For CaTiPb2O6 (P4mm), the question was which biaxial strain in the (001) plane would bring the effective electron mass to 0.47 mₑ, within 0.01 mₑ. Runs with GLLB-SC in GPAW were made to settle it. All crystal structures had been relaxed beforehand with r2SCAN. The available settings were -0.75, 0, +0.75 and +1.5 %, and no calculations were made between or beyond them.

Starting at 0 %, we found 0.44 mₑ.
The value was too low. Since one run could not tell us the direction, we tried -0.75 % next and obtained 0.46 mₑ.
The value was within the tolerance of the target, which ended the search.